Using rSCAN in VASP, runs on Al2Ru (Fddd) are made at several values of biaxial strain in the (001) plane until the density comes to 6.53 g/cm³, within 0.01 g/cm³. The accessible settings are limited to -3, -2, -1 and 0 %, and the answer is therefore confined to these values.

The initial run at 0 % returned 6.24 g/cm³. It is known that stretching a crystal usually lowers its density. As the present value is too low, the search moved to -2 %, which gave 6.44 g/cm³. A linear estimate from the last two results places the target near -2.9 %. The run at -3 %, the closest setting available, gave 6.53 g/cm³. The result agrees with the target of 6.53 g/cm³ within the tolerance, so no further runs are needed. The search took three runs.